Task: find the strain along [0001] under uniaxial stress at which the density of PtIr6 (R-3m) reaches 21.803 g/cm³, within 0.009 g/cm³. Calculations use PBE in Quantum ESPRESSO. The available settings are limited to -0.5, 0, +0.5 and +1 %, and no runs are possible in between.

The initial calculation is made at 0 % and returns 21.860 g/cm³. Status: the value is too high. It is known that stretching a crystal usually lowers its density. Setting +0.5 % lies on the side this indicates, and its result is 21.800 g/cm³. This agrees with the target within tolerance, which ends the search.